## The biaxial strain in the (111) plane that gives Li3ClO (Pm-3m) a chosen maximum zone-centre phonon frequency without LO shift

The maximum zone-centre phonon frequency without LO shift of Li3ClO (Pm-3m) should come to 522.75 cm⁻¹, within 2.00 cm⁻¹. The biaxial strain in the (111) plane that achieves this is sought with PBEsol in Quantum ESPRESSO. At 0, +0.75, +1.5 and +2.25 % a run is possible, and at no other setting.

Starting at 0 % yields 561.41 cm⁻¹. Already at an end of the range, the first run gave a value that is too high. That leaves settings on one side only. Next is +0.75 %, which gives 549.00 cm⁻¹.

A straight line through the last two runs reaches the target near +2.34 %. The nearest available setting is +2.25 %, which gives 523.95 cm⁻¹. This lies within the tolerance. Done in three runs.